# Identifying a crystal with a specified mean nearest-neighbour distance among crystals of space group R-3m

The question is which of 13 crystals of space group R-3m has a mean nearest-neighbour distance within 0.04 Å of 2.45 Å. PET-OMat-S+D3(BJ) calculations in UPET are done for one candidate at a time.

Known values of mean atomic mass for each candidate are given in the table.

| candidate | mean atomic mass (u) |
|---|---|
| AlAgO2 | 41.71 |
| InTe | 121.21 |
| LuTaO4 | 69.99 |
| InP | 72.90 |
| InAgO2 | 63.67 |
| Mg6ZnS7 | 31.12 |
| GaAgO2 | 52.40 |
| KLaO2 | 52.50 |
| BaTa2Nb2O11 | 53.81 |
| Bi4Se3 | 153.26 |
| Bi2TeSe2 | 140.70 |
| ZrIN | 77.38 |
| Sc2AlInN4 | 35.97 |

Earlier results for crystals of space group R-3m show that those with a higher mean atomic mass mostly have a larger mean nearest-neighbour distance. This was used to guide the choice. InAgO2 is calculated first. Its mean nearest-neighbour distance is 2.11 Å. The value is under the target. Next is InTe, whose mean atomic mass is higher, at 121.21 u. The result is 2.82 Å. A straight line through the last two results puts the target at a mean atomic mass of about 91.22 u. Of the candidates left, ZrIN comes nearest, with 77.38 u, and it gives 2.45 Å. With this result the search is complete: this crystal is the one required.